### Adjusting biaxial strain in the (001) plane to reach a set density in MgZn2CdS4 (Pm)

Runs with PET-MAD-S 1.6 in UPET were made to find the biaxial strain in the (001) plane at which MgZn2CdS4 (Pm) had a density of 3.665 g/cm³, within 0.010 g/cm³. Runs were possible only at the following settings: -1.5, 0, +1.5 and +3 %.

At 0 %, the first run gave 3.793 g/cm³. The current value was too high, and stretching a crystal usually lowers its density. Accordingly, +3 % was chosen as the next setting. Its run gave 3.660 g/cm³. This was within the tolerance of the target, and the search ended after two runs.